# Screening of crystals that contain sulfur for a specified Young's modulus

The question is which of 11 crystals that contain sulfur has a Young's modulus of 58 GPa, within 1 GPa. The Young's modulus is calculated with MACE-MPA-0+D3(BJ) in MACE, one candidate at a time. The table below lists the candidates together with their volume per atom, taken from earlier calculations.

| candidate | structure | volume per atom (Å³) |
|---|---|---|
| Al8Te2Se3S3 | P3m1 | 24.945 |
| Zn3Hg3Te5S | P3m1 | 30.347 |
| Bi2Sb6Te6SeS5 | Pm | 28.307 |
| Zn2CdHgSeS3 | Pm | 23.205 |
| Li2SnS2O | P1 | 17.841 |
| Al3GaIn4Se4S4 | Pm | 25.718 |
| ZrHf2S6 | C2/m | 21.709 |
| Ga4Te2SeS | Pm | 26.134 |
| Zn2CdHgSe3S | Pm | 24.890 |
| Mg2Cd6Te3Se4S | Cm | 30.122 |
| PtSnS4 | P-3m1 | 20.686 |

Earlier results for crystals that contain sulfur show that those with a larger volume per atom mostly have a lower Young's modulus, and this trend guided the choice.

The search begins with Zn3Hg3Te5S, which gives 35 GPa. This is too low, so a crystal with a smaller volume per atom is taken next: PtSnS4, with a volume per atom of 20.686 Å³. It gives 58 GPa. This crystal is therefore the one that was sought, and the search ended there.